Target: a density of 7.099 g/cm³ for ZrMoTe4 (P-6m2), within 0.020 g/cm³. Setting to vary: biaxial strain in the (0001) plane. Each value is calculated with LDA in CP2K. The available settings are 0, +1.5, +3 and +4.5 %. No other values can be run.

We start at 0 %. The result is 7.232 g/cm³.

The value so far is too high. Since stretching a crystal usually lowers its density, the next setting is +1.5 %. It gives 7.096 g/cm³.

That is close enough to 7.099 g/cm³. We stop here.